# Finding the biaxial strain in the (010) plane that gives BN (Fmm2) a target maximum zone-centre phonon frequency without LO shift

For BN (Fmm2) we ask which biaxial strain in the (010) plane gives a maximum zone-centre phonon frequency without LO shift of 1473.5 cm⁻¹ within 10.0 cm⁻¹. The answer comes from a series of rev-vdW-DF2 calculations carried out in VASP. The available settings are -2.4, -1.2, 0, +1.2 and +2.4 %, and no others can be used for a run.

We begin with -1.2 %, which gives 1409.4 cm⁻¹. Too low. With only one point we do not yet know which way to move, so we run at -2.4 % and get 1479.2 cm⁻¹. This matches the target of 1473.5 cm⁻¹ within the tolerance, so the search stops after two runs. To hit 1473.5 cm⁻¹ exactly, interpolation between the runs suggests about -2.30 %.